At which biaxial strain in the (001) plane does the volume per atom of AlAg2BS4 (I-4) come to 18.47 Å³, within 0.02 Å³? This is found out here by a series of calculations with r2SCAN, carried out in the unnamed plane-wave code. It should be kept in mind that runs are possible at -1.5, -0.75, 0, +0.75 and +1.5 % and at no other settings.

The search is started at +1.5 %, where 18.79 Å³ is obtained.
A value that is too high has been obtained. As stretching a crystal usually gives it more volume, the next run is made at 0 %. This run yields 18.64 Å³.
If a straight line is drawn through the last two results, the target is reached at about -1.70 %. The run is made at the nearest available setting, -1.5 %, and gives 18.48 Å³.
This is within the tolerance, so the search is complete.